Here the aim is to find, among 13 films that contain tellurium, one with a band gap of 1.773 eV, within 0.070 eV. The calculations use r2SCAN in VASP 6.6.1 and cover one candidate at a time.

For each candidate, the mean nearest-neighbour distance is already known from earlier calculations. The following table gives these values.

```
candidate        crystal structure    film  mean nearest-neighbour distance (Å)
Mg4HgTe5(100)                  I-4  10.2 Å                                2.753
Pb3TeSe2(110)                 P2/m  11.4 Å                                2.934
Na2TeO3(100)                  Pma2   5.3 Å                                2.077
Ga2Te5(100)                   I4/m   7.9 Å                                2.647
Cd5Te4S(11-20)                 R3m   6.8 Å                                2.705
InBiTe2(11-20)                R-3m   4.5 Å                                2.979
MgPbTeSe(11-20)                R3m   4.3 Å                                2.680
GaInTe2(11-20)                R-3m   6.4 Å                                2.812
MgTe(10-10)              NiAs type  10.9 Å                                2.926
MgHgTeSe(11-20)                R3m   8.9 Å                                2.630
Zn5TeSeS3(010)                Imm2   7.9 Å                                2.342
MgCdHgTe3(010)                Imm2   6.9 Å                                2.779
SnTe(001)                rock salt   9.4 Å                                3.071
```

Earlier work on films that contain tellurium gives a rule. A larger mean nearest-neighbour distance mostly means a smaller band gap. The search follows this rule.

1. First, InBiTe2(11-20) is calculated. The result is 0.739 eV.
2. Since this is too low, Ga2Te5(100) is chosen next. Its mean nearest-neighbour distance, 2.647 Å, is smaller. It gives 1.508 eV.
3. By a linear estimate, the target needs a mean nearest-neighbour distance of about 2.533 Å. Among the remaining crystals, MgHgTeSe(11-20) is closest (2.630 Å). It gives 1.822 eV.

This is the crystal that was looked for. The search ends here.